**On the biaxial strain in the (001) plane required for a specified mean nearest-neighbour distance in Zr3HfO8 (P1)**

For Zr3HfO8 (P1), the biaxial strain in the (001) plane is to be found at which the mean nearest-neighbour distance equals 2.0718 Å within 0.0010 Å. To this end, a series of calculations is performed in VASP with PBEsol. Runs were possible at -0.75, 0, +0.75 and +1.5 % only, and the discussion below is confined to these settings.

Beginning at 0 %, the first run returns 2.0644 Å.

At +1.5 %, the calculation gives 2.0789 Å. This setting was selected because the preceding value was too low and because stretching a crystal usually moves its atoms apart.

A linear estimate based on the last two runs places the target near +0.77 %. The closest setting that can be used is +0.75 %, and there the result is 2.0713 Å.

As this value is within the tolerance of the target, the search is concluded, having required three runs in total.